## Picking one of the crystals of three elements by its band gap

Among 8 crystals of three elements, one with a band gap of 1.60 eV is wanted. Results within 0.20 eV count as a match. The band gap comes from HSE06@PBE calculations in GPAW 26.7.0, done for one candidate after another. The atomic positions and cells were relaxed with r2SCAN beforehand.

Each candidate has a known mean atomic mass. These values are given below.

```
candidate        mean atomic mass (u)
K2BrCl (R-3m)                    48.4
Cs2PtI6 (Fm-3m)                 135.8
ZrHf2O6 (C222)                   60.5
Rb2Pt3S4 (Fmmm)                  98.3
ZrGe3O8 (P-4m2)                  36.4
ZrGeC2 (R3m)                     47.0
K2SeBr6 (Fm-3m)                  70.7
Ga2HgTe4 (I-4)                  121.5
```

Earlier results for crystals of three elements show a trend. Those with a higher mean atomic mass mostly have a smaller band gap. We use this to guide the choice.

The first crystal to be calculated is Cs2PtI6. It gives 1.27 eV. Since the value is too low, the search moves to a lower mean atomic mass. The next candidate is Ga2HgTe4, with 121.5 u. It gives 1.38 eV. A linear estimate from the last two results gives a mean atomic mass of about 92.9 u. The closest remaining candidate is Rb2Pt3S4, at 98.3 u. Its result is 2.39 eV. After three runs, no matching crystal was found. The search rule and the earlier results set the expected mean atomic mass between 98.3 u and 121.5 u. However, no untried candidate has a mean atomic mass in this interval. The nearest result belongs to Ga2HgTe4, with a value of 1.38 eV.